## Finding the biaxial strain in the (100) plane that gives TaCoIrRu (Pmmm) a chosen volume per atom

At which biaxial strain in the (100) plane does the volume per atom of TaCoIrRu (Pmmm) come to 13.44 Å³, within 0.01 Å³? This is answered with PBEsol in GPAW. The available runs are limited to -1.5, -1, -0.5 and 0 %.

Starting at 0 %, the value is 13.61 Å³.
The result so far is too high. Since stretching a crystal usually gives it more volume, the next setting is -1 %. It gives 13.48 Å³.
By a linear estimate from the last two runs, the target lies at about -1.31 %. The next run is at -1.5 %, the closest setting. It gives 13.41 Å³.
Between -1.5 % and -1 % there is no further setting. The target of 13.44 Å³ falls between their results, but neither lies within the tolerance. So the search stops here. The closer one is -1.5 %, giving 13.41 Å³. A linear estimate places the target at about -1.29 %.